### Screening crystals that contain gallium for a chosen bulk modulus

Among 11 crystals that contain gallium, we look for a bulk modulus of 208.0 GPa within 6.0 GPa. Candidates are run one after another, with SevenNet-l3i5+D3(BJ) in SevenNet 0.13.0. The table lists the mean nearest-neighbour distance of each candidate from earlier calculations.

```
candidate    structure  mean nearest-neighbour distance (Å)
GaIn3N4          P-43m                                 2.05
Ga3In2SbAs4        R3m                                 2.54
GaInB2N4         P-42m                                 1.74
AlGaIn2O6        P-6m2                                 1.97
Ga8Te3Se3S2         Pm                                 2.46
Sc2GaInO6           R3                                 2.03
GaIn4BN6            P3                                 1.87
GaIn5As6            Cm                                 2.59
LuAlGa2S6           R3                                 2.41
GaInS3             R32                                 2.48
Ga3InTe4          P3m1                                 2.62
```

Earlier results for crystals that contain gallium show that a larger mean nearest-neighbour distance mostly goes with a lower bulk modulus. This guides the choice. For Sc2GaInO6, the first candidate, the bulk modulus is 179.0 GPa. That falls short. A smaller mean nearest-neighbour distance should help, so we take AlGaIn2O6 with 1.97 Å. It yields 177.5 GPa. For AlGaIn2O6, the value moved away from the target. The mean nearest-neighbour distance does not explain everything, so we keep searching. Since the result is too low, the next candidate has a smaller mean nearest-neighbour distance: GaIn4BN6, at 1.87 Å, giving 148.2 GPa. GaIn4BN6 does not follow the rule of thumb and lands further off. The mean nearest-neighbour distance is not the whole story. We go on. Since the result is too low, the next candidate has a smaller mean nearest-neighbour distance: GaInB2N4, at 1.74 Å, giving 210.8 GPa. This is the crystal we wanted. We stop here.